### Finding the biaxial strain in the (001) plane that gives TiCrCN (Cm) a chosen mean nearest-neighbour distance

At which biaxial strain in the (001) plane does the mean nearest-neighbour distance of TiCrCN (Cm) reach 2.0674 Å, within 0.0020 Å? Calculations with PBEsol in Quantum ESPRESSO answer this. Runs are possible at 0, +1.2, +2.4 and +3.6 %, and not at any setting in between.

A first run is made at +2.4 %. It gives 2.0787 Å. It is known that stretching a crystal usually moves its atoms apart. As the value obtained so far is too high, the search moves to 0 %, and the result there is 2.0520 Å. The last two results, joined by a straight line, reach the target at about +1.4 %. A run at +1.2 %, the nearest setting, gives 2.0660 Å. This is within the tolerance of the target, so the search ends after three runs.